Selecting among crystals that contain phosphorus by effective electron mass

To find which of 14 crystals that contain phosphorus reaches an effective electron mass of 0.180 mₑ within 0.030 mₑ, the candidates are calculated one after another with SIESTA at the WC level.

Previous calculations have established the minimum direct gap for each candidate, and the table that follows gathers these results.

```
candidate,structure,minimum direct gap (eV)
Al2AsP,R3m,2.172
GaAlP2,P-4m2,1.593
Al2Ga3Sb3P2,Cm,0.398
Ga3CuP2Se2,P-4m2,0.423
Al3Ga2As4P,Imm2,1.220
CaMg2BiP,P3m1,0.604
BP,wurtzite,2.736
TaPO5,C2/c,3.554
Al5Sb2P3,R3m,0.585
Al2Ga3InP6,P3m1,0.945
K4CdP2,R-3m,1.030
NbPO5,C2/c,2.829
Al7Sb2As2P3,R3m,0.678
Al3InP4,R3m,1.963
```

The choice of candidates was guided by earlier results for crystals that contain phosphorus, in which a larger minimum direct gap is mostly accompanied by a larger effective electron mass.

The first calculation, for Al2Ga3Sb3P2, returns 0.085 mₑ.

As the result falls short of the target, the search turns to a crystal with a larger minimum direct gap, namely Al2Ga3InP6 (0.945 eV), and obtains 0.169 mₑ.

This value matches the target of 0.180 mₑ within the tolerance, so this crystal is the one sought.